For 11 crystals that contain ruthenium, the question is which one reaches a density of states near the Fermi level of 1.235 states/eV per atom within 0.030 states/eV per atom. One candidate after another is calculated with WC, using SIESTA. Structural relaxation preceded the calculations and was carried out with PBEsol. Each candidate's mean atomic mass, known beforehand, is given in the following table.

<table>
<tr><th>candidate</th><th>structure</th><th>mean atomic mass (u)</th></tr>
<tr><td>Mn3Ru3AsP2</td><td>P-6</td><td>67.2</td></tr>
<tr><td>Ti2CuRu</td><td>P4/mmm</td><td>65.1</td></tr>
<tr><td>RuPbO3</td><td>I4/mcm</td><td>71.3</td></tr>
<tr><td>La2AlRuO6</td><td>Fm-3m</td><td>50.2</td></tr>
<tr><td>SrRuO3</td><td>I4/mcm</td><td>47.3</td></tr>
<tr><td>Co2Ni2Pt3Ru</td><td>P4mm</td><td>115.2</td></tr>
<tr><td>CuRu</td><td>WC type</td><td>82.3</td></tr>
<tr><td>Sr2RuSnO6</td><td>I4/m</td><td>49.1</td></tr>
<tr><td>ScFe2RuO6</td><td>R3</td><td>35.4</td></tr>
<tr><td>Cu2Ru</td><td>Immm</td><td>76.1</td></tr>
<tr><td>CoRu</td><td>P3m1</td><td>80.0</td></tr>
</table>

Among crystals that contain ruthenium, a higher mean atomic mass has mostly gone with a higher density of states near the Fermi level in earlier results. The choice of candidate follows this.

Calculation begins with RuPbO3, which gives 0.641 states/eV per atom. The value is below the target. Moving to a higher mean atomic mass, the search turns to CuRu (82.3 u), which gives 1.222 states/eV per atom. In total two runs were needed to find the crystal that was looked for.